This section searches 9 crystals that contain zirconium for a minimum direct gap of 1.20 eV, within 0.10 eV. Each candidate is calculated in turn with PBEsol in GPAW. The following table gives the formation energy of each candidate. The values come from earlier calculations.

| candidate | structure | formation energy (eV/atom) |
|---|---|---|
| SrSc2ZrO6 | R32 | -3.3087 |
| La2ZrPbO6 | I-42m | -2.5346 |
| Zr2HfGeO8 | I-42m | -3.1075 |
| ZrSi2GeO8 | I-4 | -2.5054 |
| ZrHfSi2O8 | C222 | -2.9388 |
| Y2ZrPbO6 | R32 | -2.8405 |
| ZrGeC2 | P3m1 | 0.2446 |
| BaCaZrTiO6 | F-43m | -3.2234 |
| ZrTiS4 | P-4m2 | -1.2150 |

Among crystals that contain zirconium, a higher formation energy mostly goes with a smaller minimum direct gap. The search uses this to pick candidates.

1. Zr2HfGeO8 is calculated first. It gives 4.35 eV.
2. This result is too high. A crystal with a higher formation energy is therefore next. This is ZrGeC2, with a formation energy of 0.2446 eV/atom. It gives 1.23 eV.

This value is close enough to the target. No further crystal is checked.